Our aim is a mean nearest-neighbour distance of 2.9288 Å for AuPb4 (Ccce), within 0.0007 Å, by choosing the shear strain between [100] and [001]. We find the right setting through PBEsol calculations done with VASP. Keep in mind that runs are possible at 0, +1.8, +3.6 and +5.4 % and at no other settings.

We start with 0 % and obtain 2.9362 Å. Too high at the first, end-of-range setting. That leaves settings on one side only. The next, +3.6 %, gives 2.9308 Å. If we draw a straight line through the last two results, it meets the target near +4.9 %. We therefore run at +5.4 %, the closest available setting, and obtain 2.9274 Å. At this point the search stops. The results for +3.6 % and +5.4 %, two adjacent settings, enclose the target of 2.9288 Å, but neither is within the tolerance, and no setting lies between them. Of the two, +5.4 % comes closest with 2.9274 Å. Interpolating linearly, one would expect the target near +4.7 %.